### Worked example: the share of As replaced by Sb at which Al3Ga4InAs8 (Pm) reaches a given mean nearest-neighbour distance

For Al3Ga4InAs8 (Pm) we seek the share of As replaced by Sb that brings its mean nearest-neighbour distance to 2.500 Å, allowing a tolerance of 0.004 Å. The calculations are run with PET-OMat-S in UPET 0.3.1. It should be borne in mind that the computations are limited to 0, 12.5, 50, 75 and 100 %.

A first calculation at 100 % yields 2.700 Å. The opening run, at an extreme setting, gave too high a value. That leaves settings on a single side. Next is 50 %, with a result of 2.572 Å. The straight line through the last pair of points crosses the target at about 22 %, so the next run is at 12.5 %, the nearest setting. It yields 2.503 Å. This lies within the tolerance, so we are finished after three runs.